## Finding the share of Ta replaced by Sb at which NaTaO3 (Pnma) reaches the wanted volume per atom

Using r2SCAN in VASP, I looked for the share of Ta replaced by Sb that brings the volume per atom of NaTaO3 (Pnma) to 11.289 Å³, to within 0.020 Å³. Keep in mind that we can run it at 0, 25, 50, 75 and 100 %, and at no other setting.

The first run, at 0 %, gave 11.728 Å³. The first run was at one end of the available settings, and its result came out too high. That leaves only the settings on one side, so the next run used 50 %, which gives 11.510 Å³. That is an improvement, but not yet enough, so the next setting was 75 %, further in the same direction. It gave 11.392 Å³. A straight line through the last two runs reaches the target at about 97 %. The nearest setting available is 100 %, which gave 11.277 Å³. This result is close enough to 11.289 Å³, so no further runs are needed. The search took four runs in total.

For reference, this is the full list of runs, in the same order as they were carried out.

```
share replaced (%)  volume per atom (Å³)
0                                 11.728
50                                11.510
75                                11.392
100                               11.277
```